### Candidates among crystals that contain arsenic for a required band gap

A band gap of 0.4 eV, to within 0.1 eV, is sought among 8 crystals that contain arsenic. One candidate at a time is calculated with r2SCAN in the unnamed plane-wave code.

The table below lists the candidates together with their formation energy, as obtained in earlier calculations.

<table>
<tr><th>candidate</th><th>structure</th><th>formation energy (eV/atom)</th></tr>
<tr><td>Ga2AgAs2</td><td>Cmmm</td><td>0.1652</td></tr>
<tr><td>Al5GaIn2Sb4As4</td><td>P1</td><td>-0.1873</td></tr>
<tr><td>Li4Zn4AsP3</td><td>P-43m</td><td>-0.6452</td></tr>
<tr><td>Al5In2Sb3AsP3</td><td>Cm</td><td>-0.4135</td></tr>
<tr><td>NbMoAs4</td><td>P2/m</td><td>-0.4378</td></tr>
<tr><td>Ga3SbAsP</td><td>P3m1</td><td>-0.3441</td></tr>
<tr><td>Al3InSb3As</td><td>R3m</td><td>-0.3085</td></tr>
<tr><td>KAs4IO6</td><td>P6/mmm</td><td>-1.3967</td></tr>
</table>

In earlier results for crystals that contain arsenic, the formation energy and the band gap mostly change in opposite directions: a higher formation energy is accompanied by a smaller band gap. The choice of candidates follows this trend.

Starting with Ga2AgAs2, the result is 0.0 eV.

As the value lies below the target, Al5GaIn2Sb4As4 is selected, having a lower formation energy of -0.1873 eV/atom. It gives 0.4 eV.

The search is ended here, since this crystal is the one sought. It was found after two runs.